# Crystals of space group Pm and their minimum direct gaps: finding the one we needed

The question was which of 17 crystals of space group Pm had a minimum direct gap of 4.589 eV, within 0.200 eV. We calculated the minimum direct gap one candidate at a time, with HSE06 in the unnamed plane-wave code. We did not relax the structures in these runs. That had been done beforehand with PBEsol.

We already had the mean atomic mass for each candidate, as the table below shows.

```
candidate	mean atomic mass (u)
Al5Ga3N8	28.5
Sc3Al5N8	23.9
Ta3NbO10	56.8
Ta3VO10	53.8
Sc4GaInN6	37.4
WSnO5	54.6
TaNbO5	50.6
Mg3CdO4	31.2
Bi4Te3Se3	145.6
HfGeSn2O8	51.4
Al5In3N8	37.0
Al6Sb3As2P	59.0
Cu2SeC2SN2	36.3
Li2SeC2SN2	22.1
Ga4Te3Se3	89.9
GaIn3N4	58.8
Zr2HfGeO8	46.8
```

For crystals of space group Pm, earlier results suggested that when the mean atomic mass was higher, the minimum direct gap was mostly smaller. That steered the choice.

The search began with GaIn3N4, at 1.072 eV. It was too low, so we went for a crystal with a lower mean atomic mass. That was Li2SeC2SN2, at 22.1 u, and it came out at 5.269 eV. Going by a straight line through the two latest results, we wanted a mean atomic mass near 28.0 u. That pointed to Al5Ga3N8, with 28.5 u, which gave 4.558 eV. So Al5Ga3N8 met the target, at 4.558 eV.